# A search by maximum zone-centre phonon frequency without LO shift among crystals of space group P6_3/mmc

Which of 15 crystals of space group P6_3/mmc has a maximum zone-centre phonon frequency without LO shift of 480 cm⁻¹, within 30 cm⁻¹? We calculate the maximum zone-centre phonon frequency without LO shift with PET-MAD-S 1.6 in UPET, one candidate at a time.

The following table shows the mean atomic mass, known in advance for every candidate.

| candidate | mean atomic mass (u) |
|---|---|
| AlCuO2 | 31 |
| NaAuAs | 98 |
| Li2MgCd | 38 |
| NaAuSe | 100 |
| V4SiC3 | 33 |
| Nb4SiC3 | 54 |
| NaAgAs | 69 |
| Zr2RuC | 74 |
| LiBeAs | 30 |
| BaZrTe3 | 122 |
| Nb3Al3C5 | 38 |
| BaIn2P2 | 86 |
| Ta4SiC3 | 98 |
| HfBeSi | 72 |
| Ga2Mo | 78 |

Earlier results for crystals of space group P6_3/mmc guide the search. In these crystals, the maximum zone-centre phonon frequency without LO shift is mostly lower when the mean atomic mass is higher.

1. We begin with HfBeSi and obtain 738 cm⁻¹.
2. The result lies above the target. We therefore turn to NaAuSe, whose mean atomic mass of 100 u is higher, and obtain 162 cm⁻¹.
3. The last two points, on a straight line, place the target near a mean atomic mass of 85 u. We choose BaIn2P2, whose mean atomic mass of 86 u comes closest, and obtain 270 cm⁻¹.
4. The value falls short, so the search moves to a lower mean atomic mass. Zr2RuC, at 74 u, returns 539 cm⁻¹.
5. A straight line through the last two results puts the target at a mean atomic mass of about 77 u. Among the crystals left, Ga2Mo comes nearest with 78 u, and it gives 366 cm⁻¹.

The results collected so far and the rule behind the search point to a mean atomic mass between 74 u and 78 u. The untried candidates do not reach into this window, so the search closes without a find. Of the crystals computed, Zr2RuC comes closest, with 539 cm⁻¹.